**A target shear modulus sought within crystals that contain titanium**

From a set of 14 crystals that contain titanium, a crystal with a shear modulus of 51.96 GPa (tolerance 7.00 GPa) is sought. The calculations are carried out with PBEsol in SIESTA 5.4.2, for one candidate at a time. Previous calculations give the following values of the formation energy for the candidates.

| candidate | formation energy (eV/atom) |
|---|---|
| TiAlFeCo (F-43m) | −0.60 |
| TiFe (CsCl type) | −0.44 |
| TiAlCoCu (P4mm) | −0.38 |
| TiCoCu2 (Pmmm) | −0.03 |
| TiMoN2 (P-3m1) | −1.40 |
| TiSnS4 (I-4) | −0.74 |
| SrTiO3 (P4/mbm) | −3.43 |
| ZrTiN2 (P4/mmm) | −2.10 |
| TiInFeCo (F-43m) | −0.16 |
| TiZn3 (Cu3Au type) | −0.20 |
| TiVGe2 (Pmmm) | −0.33 |
| TiPtSi (half-Heusler) | −0.97 |
| TiMoN2 (P-6m2) | −1.48 |
| TiAlCu (P3m1) | −0.06 |

Earlier results for crystals that contain titanium show that those with a higher formation energy mostly have a lower shear modulus. This trend guides the choice of the next candidate.

TiInFeCo is taken as the starting candidate, and its shear modulus is found to be 95.50 GPa. With the value too high, TiCoCu2 is chosen next for its higher formation energy of −0.03 eV/atom. The calculation returns 55.69 GPa. With this result inside the tolerance, the crystal sought has been found after two runs.